## Data for GaBO3 (R-3c): band gap against biaxial strain in the (10-10) plane

Sought: the biaxial strain in the (10-10) plane that gives GaBO3 (R-3c) a band gap of 4.58 eV, within 0.03 eV. All runs were made with r2SCAN in VASP 6.6.1. No settings other than 0, +1, +2 and +3 % were considered in the calculations.

The search is started at +1 %, where 4.79 eV is obtained. This is too high, and the direction cannot be told from one run, so a second run is made at 0 %, giving 4.98 eV. The last two runs, joined by a straight line, place the target at about +2.1 %. At +2 %, the nearest setting available, 4.57 eV is obtained. The target 4.58 eV is thereby reached within the tolerance, and no further runs were made.

A complete record of the runs, arranged in the order in which they were made, is given in the table below.

| strain (%) | band gap (eV) |
|---|---|
| 1 | 4.79 |
| 0 | 4.98 |
| 2 | 4.57 |